One of 10 crystals that contain iridium is to be found whose mean nearest-neighbour distance is 2.7104 Å, to within 0.0100 Å. r2SCAN calculations in GPAW treat one candidate at a time.

Already known for every candidate is its mean atomic mass:

```
candidate	mean atomic mass (u)
HfFeIr6 (Fm-3m)	173.46
Zr2Ir (I4/mcm)	124.89
BaIn2AgIr (I4mm)	133.41
ZnIr (CsCl type)	128.80
HfAlIrRu (F-43m)	124.69
Al3Cu3Ir2 (P3m1)	82.00
VIrSi (half-Heusler)	90.42
Co3IrSi4 (R3)	60.17
LaIr3 (R-3m)	178.89
Ir2Si (P6_3/mmc)	137.51
```

In earlier results for crystals that contain iridium, mean atomic masses and mean nearest-neighbour distances mostly rise together. A higher mean atomic mass thus suggests a larger mean nearest-neighbour distance. For Al3Cu3Ir2, the first candidate, the mean nearest-neighbour distance is 2.4731 Å. Since the value is too low, the next candidate has a higher mean atomic mass: BaIn2AgIr, with 133.41 u. Result: 2.8641 Å. Linear estimate from the last two results: mean atomic mass about 113.20 u. The nearest remaining candidate, HfAlIrRu at 124.69 u, gives 2.7092 Å. This is the crystal sought, and the search stops here after three runs.